Matching a required density within a set of crystals that contain lanthanum

The question is which of 13 crystals that contain lanthanum has a density of 8.68 g/cm³, within 0.10 g/cm³. The density is calculated for one candidate at a time with PBE in VASP 6.6.1. Values of mean atomic mass are known in advance for all candidates and are shown below.

```
candidate      structure  mean atomic mass (u)
LaCuPb          P6_3/mmc                 136.6
La2TiRuO6         P4/mmm                  52.3
LaZnPt2           P4/mmm                 148.6
Sr2LaTaN4           C2/m                  68.9
La4Mn2FeCoSn4      I-42m                 104.6
La2SO2             P-3m1                  68.4
LaScO3              P3m1                  46.4
La2AlBiO6          P-6m2                  61.0
BaLaInO4            I4mm                  65.0
La2MgCrO6            R-3                  45.0
La3Re2O10           C2/m                  63.3
LaScCrGa6          F-43m                  72.7
KLaTi2O6            Pmm2                  37.0
```

The choice was guided by a trend seen in earlier results for crystals that contain lanthanum: a higher mean atomic mass mostly comes with a higher density. Starting with La3Re2O10, a value of 7.69 g/cm³ is found. This is too low, so a crystal with a higher mean atomic mass is taken next: LaScCrGa6, with a mean atomic mass of 72.7 u. It gives 6.29 g/cm³. With LaScCrGa6, the value moved away from the target, which the rule of thumb did not predict. Mean atomic mass therefore does not account for everything, and more candidates are tried. To bring the result up, La4Mn2FeCoSn4 was tried, having a higher mean atomic mass of 104.6 u. It gives 6.86 g/cm³. Too low a value is obtained, so the search moves to a higher mean atomic mass. LaCuPb, at 136.6 u, gives 8.67 g/cm³. This is therefore the crystal that was being looked for, with the target of 8.68 g/cm³ met within tolerance.